Among 15 crystals that contain bismuth, one with a formation energy of −0.900 eV/atom to within 0.100 eV/atom was sought. Candidates were calculated one at a time with PBEsol in GPAW. Each candidate's mean atomic mass, known before the search, is shown below.

| candidate | structure | mean atomic mass (u) |
|---|---|---|
| Mg3Cu3Bi4 | P-43m | 109.9 |
| RuBiO3 | P4mm | 71.6 |
| InAg9AuBi | Pm | 124.3 |
| CuBiS2 | Pnma | 84.2 |
| LuV2BiO8 | I-4 | 51.2 |
| LaScTiBiO6 | Pm | 53.7 |
| TiAlBi2O6 | R3 | 58.9 |
| ScAlBi2O6 | C2/m | 58.6 |
| K2AgBiSb2 | P-4m2 | 106.4 |
| SrBi2S6 | P-31m | 77.5 |
| FeRuBi2O6 | C2/m | 67.1 |
| Al2InBiP2 | Cm | 73.3 |
| Ga2Au4Sn4BiSb | P-42m | 144.4 |
| Y2Pt2BiSb | R3m | 149.8 |
| Lu2Pt2BiSb | R3m | 178.5 |

The choice of candidates was guided by earlier results for crystals that contain bismuth, in which those with a higher mean atomic mass mostly show a higher formation energy. To begin, ScAlBi2O6 is taken, giving a formation energy of −2.149 eV/atom. Below target. Next is Mg3Cu3Bi4, chosen for its higher mean atomic mass (109.9 u), with the result 0.132 eV/atom. A straight line through the last two results puts the target at a mean atomic mass of about 86.7 u. Of the remaining candidates, CuBiS2 comes nearest (84.2 u) and gives −0.326 eV/atom. The value lies above the target. The search therefore moves to TiAlBi2O6, whose mean atomic mass of 58.9 u is lower, and obtains −2.097 eV/atom. The linear estimate based on the last two results is a mean atomic mass of about 76.0 u. Of the candidates not yet calculated, SrBi2S6 (77.5 u) lies nearest and yields −0.318 eV/atom. Joining the last two results by a straight line gives an estimated mean atomic mass of about 71.4 u, and RuBiO3, with 71.6 u, is the closest candidate left. Its result is −0.873 eV/atom. The search thus ends with this crystal, which meets the target within the tolerance.